# Selecting from point defects in crystals that contain tellurium by defect formation energy

Using PET-OMAD-S in UPET 0.3.1, we calculate the defect formation energy of 9 point defects in crystals that contain tellurium one at a time until one reaches 1.244 eV, within 0.050 eV. Earlier calculations provide the outward shift of the neighbours for each of the candidates, which we collect in the table below.

```
candidate    crystal structure                                                     defect  mean outward shift of neighbours (Å)
GaInTeSe                     –                        In vacancy, sheet, cell of 35 atoms                                 -0.87
GaSb3Te4Se2                  –          Te vacancy (site 1 of 4), sheet, cell of 19 atoms                                  0.22
NbTe2                     C2/m                 Nb vacancy (site 1 of 2), cell of 26 atoms                                 -0.05
CdHgTeSe                   R3m                               Te vacancy, cell of 27 atoms                                 -0.44
CdHg3Te4                  Pmm2                 Hg vacancy (site 2 of 4), cell of 31 atoms                                 -0.32
Zn7HgTe2S6                P3m1           Te-on-S antisite (site 2 of 6), cell of 48 atoms                                  0.22
MgPbTeSe                   R3m                               Te vacancy, cell of 27 atoms                                 -0.09
GeSb2Te2Se2                  –  Ge-on-Se antisite (next to 3 Sb), sheet, cell of 28 atoms                                 -0.13
Ge6TeSe5                    Cm                 Ge vacancy (site 3 of 4), cell of 35 atoms                                  0.07
```

Within point defects in crystals that contain tellurium, those with a larger outward shift of the neighbours have in earlier results mostly shown a lower defect formation energy, so the outward shift of the neighbours serves as a guide when choosing among the candidates.

The search starts with the Ge vacancy in Ge6TeSe5, for which the result is 0.288 eV. The value is too low. A smaller outward shift of the neighbours should help, so we take the Te vacancy in CdHgTeSe, whose outward shift of the neighbours is -0.44 Å, and obtain 1.260 eV. We have therefore found the crystal in question and can stop here.